This brief looks among 13 crystals that contain arsenic for one with a band gap of 2.5 eV, with a tolerance of 0.1 eV. Runs use PBE0 in PySCF, one candidate at a time. All calculations start from structures relaxed with r2SCAN.

Known values of the mean atomic mass for the candidates:

```
candidate       structure  mean atomic mass (u)
AlAs          zinc blende                    51
Li6SbAs            P4/mmm                    30
AlGaInAs3            P3m1                    73
Ga2In2SbAsP2           Pm                    78
Tl3AsSeS2              Cm                   119
GaAs          zinc blende                    72
Ba3AsN              Pm-3m                   100
Al3InAs2P2           Amm2                    51
ZnSnAsP                Cc                    72
Ga4SbAsP2           P-42m                    67
CdSnAsP                Cc                    84
Li3As               Fm-3m                    24
In3AgAs2Te2         P-4m2                   107
```

I rely on a trend from earlier results for crystals that contain arsenic: those whose mean atomic mass is higher mostly have a band gap that is smaller.

The first candidate is In3AgAs2Te2, and its band gap comes out as 0.0 eV. The result is below the target. Next is Li3As, whose mean atomic mass is lower at 24 u. It gives 2.6 eV. This crystal meets the target, which ends the search after two runs.